Matching a target minimum direct gap within a set of crystals of space group Pna2_1

Among 13 crystals of space group Pna2_1, one with a minimum direct gap of 0.91 eV, within 0.20 eV, was searched for by calculating candidates one by one with PBE in VASP 6.6.1.

As a starting point, the following table gives the volume per atom of each candidate from earlier calculations.

```
candidate  volume per atom (Å³)
ScInN2                     15.3
CdSb2                      37.2
BeSiN2                      8.5
NaAlO2                     12.7
Al2O3                       9.3
ScBN2                       9.3
CdP2                       23.9
RbAlO2                     16.1
InCuO2                     17.8
ZnSiN2                     10.6
CdAs2                      28.5
ScAlN2                     12.4
ScGaN2                     13.1
```

In earlier results for crystals of space group Pna2_1, those with a larger volume per atom were mostly found to have a smaller minimum direct gap, and the candidates were selected accordingly.

With RbAlO2 as the first candidate, the minimum direct gap is 3.74 eV.

Being too high, the value calls for a larger volume per atom. For CdAs2, with 28.5 Å³, the result is 0.80 eV.

With this result within the tolerance, the crystal meets the target of 0.91 eV, and no further candidates were examined.